This section searches 11 crystals that contain tantalum for a density of states near the Fermi level of 0.39 states/eV per atom within 0.02 states/eV per atom. Each candidate is calculated in turn with PBEsol in Quantum ESPRESSO.

Previous calculations already determine the mean nearest-neighbour distance for every candidate, which the table summarises.

```
candidate  structure  mean nearest-neighbour distance (Å)
Ta2Nb3As5       R-3m                                 2.60
TaVC            P3m1                                 2.08
TaWMo2N4        P3m1                                 2.15
TaNbMoC2         R3m                                 2.14
TiTaNb2      Heusler                                 2.82
Hf2TaC3       I4/mmm                                 2.25
Ta2W2Mo3        C2/m                                 2.73
Ta2CuRu       I4/mmm                                 2.74
ZrHfTaN3        P3m1                                 2.22
TaO2          rutile                                 2.01
Ta2Mo3C5       P-6m2                                 2.19
```

Among crystals that contain tantalum, a larger mean nearest-neighbour distance mostly goes with a higher density of states near the Fermi level, according to earlier results. The search uses this to pick the next candidate.

For the first candidate, TiTaNb2, the calculation yields 1.79 states/eV per atom.

To bring the result down, we take a crystal with a smaller mean nearest-neighbour distance, namely TaO2 at 2.01 Å. Its result is 0.39 states/eV per atom.

The result matches the target within the tolerance, which identifies this crystal as the one sought.